**Tuning the density of ZrC (rock salt) by strain along [110] under uniaxial stress**

We want the strain along [110] under uniaxial stress that brings the density of ZrC (rock salt) to 6.50 g/cm³, give or take 0.01 g/cm³. Calculations with r2SCAN, run in the unnamed code, are used to find it. We can run at -1.5, 0, +1.5 and +3 % and at no other settings.

At −1.5 % the calculation returns 6.62 g/cm³. Because stretching a crystal usually lowers its density, and the current value is too high, 0 % is the setting to try next. It gives 6.56 g/cm³. A straight line through the last two runs reaches the target at about +1.5 %. The nearest setting available is +1.5 %, which gives 6.50 g/cm³. That is within the tolerance of the target, so the search stops here after three runs.